The target is a Fermi velocity of 7.41 ×10⁵ m/s for CdSnSeS (P4/mmm), with an accepted deviation of 0.01 ×10⁵ m/s. The required pressure is found from a series of PBE calculations in VASP. Only the settings 0, 1, 2, 3 and 4 GPa are available for runs.

The first run is made at 1 GPa and gives 7.28 ×10⁵ m/s. The value obtained so far lies below the target. To determine the direction in which to proceed, a run at 0 GPa is added, and 7.20 ×10⁵ m/s is obtained. A linear estimate places the target at about 2.6 GPa. Since 3 GPa is the nearest setting available, the next run is made there, with a result of 7.41 ×10⁵ m/s. With this result inside the tolerance, the search is complete after three runs.